The aim is to identify the biaxial strain in the (0001) plane for which the volume per atom of AlBSb2 (R3m) equals 23.8 Å³ to within 0.1 Å³. This is addressed by calculations with UPET at the PET-MAD-S 1.6 level. Runs can be carried out at 0, +0.75, +1.5 and +2.25 % and at no other settings.

Starting at 0 %, the calculation yields 23.6 Å³. Because stretching a crystal usually gives it more volume, and the current value is too low, the search was moved to +1.5 %. There, 24.2 Å³ was obtained. A straight line through the last two results reaches the target at about +0.50 %. The nearest available setting, +0.75 %, gives 23.9 Å³. This result meets the target within the tolerance. The search was accordingly concluded, three runs having been made in all.